Which of 9 point defects in crystals that contain nitrogen has a gap between filled and empty levels of 0.494 eV, within 0.090 eV? The gap between filled and empty levels is calculated with HSE06 in the unnamed code, one candidate at a time. Earlier calculations give the change in volume per atom of each candidate, listed in the table below.

| candidate | crystal structure | defect | change in volume (%) |
|---|---|---|---|
| CN | Pnnm | Se-doped, cell of 64 atoms | 3.4 |
| InN | wurtzite | 4.17% Mn | -1.0 |
| MgGeN2 | Pna2_1 | As-doped, cell of 32 atoms | 5.1 |
| AlN | wurtzite | Mn-doped, cell of 72 atoms | 0.4 |
| ScN | rock salt | Ca-doped, cell of 54 atoms | 1.0 |
| Mg2AsN3 | Cmc2_1 | Se-doped, cell of 48 atoms | 3.9 |
| BeSiN2 | Pna2_1 | S-doped, cell of 64 atoms | 2.0 |
| TaNO | P2_1/c | P-doped, cell of 48 atoms | 2.3 |
| YN | rock salt | Sr-doped, cell of 54 atoms | 0.9 |

The choice is guided by earlier results for point defects in crystals that contain nitrogen, where a larger gap between filled and empty levels is mostly found together with a larger change in volume per atom.

As a first candidate, As-doped MgGeN2 gives 3.111 eV.

The result is too high, so the search moves to a smaller change in volume per atom. For Mn-doped AlN, with 0.4 %, the value is 1.833 eV.

Since the result is too high, we pick a crystal with a smaller change in volume per atom, namely InN with 4.17% Mn (-1.0 %), and get 0.497 eV.

Since the result lies within the tolerance, the search is over and this crystal is the one sought.